Worked exercise: from a list of 9 films that contain aluminium, identify one with an electron affinity of 3.56 eV, give or take 0.04 eV. The calculations use HSE06+D3(BJ) in VASP and are done one by one. All geometries were taken from earlier relaxations with PBEsol.

The table below gives the band gap of each candidate, taken from earlier calculations.

| candidate | crystal structure | film | band gap (eV) |
|---|---|---|---|
| Al2Ga3Sb5(100) | Imm2 | 8.7 Å | 1.209 |
| Al2PN(11-20) | R3m | 6.9 Å | 2.228 |
| AlB3As2P2(010) | Cm | 6.8 Å | 1.046 |
| Al4C3(11-20) | R-3m | 5.0 Å | 0.893 |
| Al5As4P(100) | Imm2 | 6.0 Å | 0.862 |
| AlGa2InSb4(11-20) | P3m1 | 8.8 Å | 1.524 |
| Al5Sb2P3(100) | I-4m2 | 8.1 Å | 1.275 |
| Al4GaSb5(100) | Imm2 | 8.7 Å | 1.271 |
| Na3AlP2(001) | Ibam | 4.5 Å | 1.306 |

For films that contain aluminium, earlier results indicate that the electron affinity is mostly smaller where the band gap is larger. We let this steer the search.

For the first candidate, Al5As4P(100), we obtain an electron affinity of 4.99 eV.

The result is above the target. The next candidate should have a larger band gap, and AlGa2InSb4(11-20), at 1.524 eV, gives 3.70 eV.

That is too high, so we turn to a crystal with a larger band gap: Al2PN(11-20), whose band gap is 2.228 eV. It gives 3.50 eV.

Taking the results so far together with the rule that has guided the search, the crystal we are looking for should have a band gap between 1.524 eV and 2.228 eV. None of the candidates not yet tried falls within that range, so the search ends here. The closest result was that of Al2PN(11-20), at 3.50 eV.